Choice of share of I replaced by Br for a target band gap in Cd2I3Cl (single layer)

The question is which share of I replaced by Br gives Cd2I3Cl (single layer) a band gap of 2.866 eV, allowing a deviation of 0.050 eV. I answer it with VASP 6.6.1, at the r2SCAN+D3(BJ) level. The structures used here had been relaxed beforehand with r2SCAN, not with the method of the calculations themselves. The available settings are limited to 0, 33.3, 50, 83.3 and 100 %. No other settings can be run.

Beginning with 100 %, I get 3.982 eV. The first run used a setting at one end of the available range, and its result was too high. Only the settings on one side of it are left, so I run 50 % next. It gives 3.160 eV. Drawing a straight line through the two latest results, I expect the target at roughly 32 %. The nearest setting I can use is 33.3 %. It gives 2.978 eV. The change was in the right direction but too small, so I take 0 % next and obtain 2.731 eV. I end the search without a match. Between 0 % and 33.3 %, two neighbouring settings, the result passes 2.866 eV, yet both fall outside the tolerance. Of the two, 33.3 % comes closest with 2.978 eV. Interpolating linearly, I place the target at about 18 %.